# A crystal with a set ionisation energy, chosen from films that contain phosphorus

Which of 11 films that contain phosphorus has an ionisation energy of 5.918 eV, within 0.010 eV? The ionisation energy is calculated with HSE06@PBE in GPAW, one candidate at a time. The calculations start from structures that had been relaxed beforehand with PBE. Earlier calculations give the following band gap for each of the candidates.

```
candidate        crystal structure                    film  band gap (eV)
Ga6AsP5(100)                    C2                  17.6 Å            1.7
In2AsP(10-10)                    –   8 Å, P at the surface            1.5
BP(10-10)                 wurtzite                   8.3 Å            1.5
Ga2AsP(100)                      –  8 Å, As at the surface            2.2
SrCd2P2(0001)                P-3m1                  22.0 Å            1.4
Al4SbAsP2(010)                  Cm                  10.1 Å            1.3
Ga3InP4(11-20)                P3m1                   9.9 Å            2.1
Al2GaIn2P5(010)                 Cm                   4.0 Å            2.7
AlGa2AsPN(010)                   –  7 Å, As at the surface            2.5
AlBPN(11-20)                  P3m1                   7.9 Å            2.5
Mg2PBr(11-20)                  R3m                  12.7 Å            1.7
```

For films that contain phosphorus, earlier results indicate that the band gap and the ionisation energy tend to rise together: a larger band gap mostly means a higher ionisation energy. The choice of candidates follows this. The first result is that of Al4SbAsP2(010): 5.601 eV. The result is too low. Turning to a larger band gap, the next candidate is Ga6AsP5(100) (1.7 eV), which gives 5.639 eV. With the value too low, a candidate with a larger band gap follows. Ga3InP4(11-20), whose band gap is 2.1 eV, gives 5.770 eV. This is below the target, and Ga2AsP(100) is chosen next for its larger band gap of 2.2 eV. It yields 5.735 eV. Contrary to the rule of thumb, Ga2AsP(100) lies further from the target, which shows that the band gap alone does not decide the result. The search goes on. With the value too low, a candidate with a larger band gap follows. AlGa2AsPN(010), whose band gap is 2.5 eV, gives 5.919 eV. This matches the target of 5.918 eV, so the search stops with this crystal.